The aim is to find the thickness of a film with (10-10) faces at which Al (hcp) has a surface energy of 0.978 J/m², within 0.004 J/m². Each run is a PBEsol calculation in VASP 6.6.1. No settings other than 4.9, 7.4, 9.8 and 12.3 Å can be run.

A first calculation at 7.4 Å yields 0.953 J/m².

This is under the target. A second point is needed to see which way to move, so the next run is at 12.3 Å: 0.978 J/m². With 0.978 J/m² at 12.3 Å, the target is met after two runs.